Among 9 crystals that contain gallium, the search looks for a band gap of 0.66 eV, allowing 0.07 eV. Each candidate is calculated separately with r2SCAN in VASP 6.6.1. All calculations start from structures relaxed earlier with PBEsol.

For each candidate, the mean atomic mass is known in advance. The table lists it.

```
candidate    structure  mean atomic mass (u)
Al3Ga4BiAs6      I-4m2                  72.7
NbGaPb2O6       P4/mmm                  67.3
Ga2In3As2P3        R3m                  72.7
Al3GaBi4         P-43m                 123.3
GaIn3As4          Pmm2                  89.2
Ga4NiCu4Au        P4mm                  78.9
AlGaSbP             Pm                  62.4
Lu2GaInO6           R3                  63.0
Al2GaAsP2        I-4m2                  43.4
```

For crystals that contain gallium, earlier results link a higher mean atomic mass to a smaller band gap in most cases. Candidates are chosen with this in mind.

The search starts with NbGaPb2O6, which gives 1.49 eV.

Too high. A crystal with a higher mean atomic mass is chosen, Ga4NiCu4Au (78.9 u), and gives 0.00 eV.

The result falls short of the target. Next comes Al3Ga4BiAs6, whose mean atomic mass is lower at 72.7 u. Result: 0.62 eV.

The search ends with this crystal.